Which biaxial strain in the (001) plane gives Rb2S (antifluorite) a minimum direct gap of 2.50 eV, to within 0.01 eV? We find out by calculating with PBE+D3(BJ) in VASP. The settings we can actually compute are -1.6, -0.8, 0, +0.8 and +1.6 %, and that is the full list.

Our first try is at 0 %, and it comes out at 2.46 eV. That is too low, and one run doesn't tell us which way to go, so we try +0.8 % next, which gives 2.42 eV.

The linear estimate from the last two runs puts the target at about -0.80 %. So we go to -0.8 %, the nearest setting we have, which gives 2.50 eV. That falls inside the tolerance around the target, and we are done after three runs.